### SiGeSn2 (P3m1): the share of Si replaced by Pb that gives the wanted mean nearest-neighbour distance

The share of Si replaced by Pb at which the mean nearest-neighbour distance of SiGeSn2 (P3m1) reaches 2.590 Å, within 0.006 Å, is sought by calculations with PBEsol in VASP. No settings other than 0, 25, 50, 75 and 100 % were considered in the runs.

At 50 %, the first run yields 2.605 Å. The value is too high. Since one run does not show which way to go, a second run is made at 100 %, giving 2.722 Å. The change moved the value away from the target. A run on the other side, at 0 %, gives 2.573 Å. Between 0 % and 50 % the target must be crossed, so 25 % is calculated next and gives 2.587 Å. This is within the tolerance, and the search is ended. An interpolation between the runs gives about 29.2 % as the setting for exactly 2.590 Å.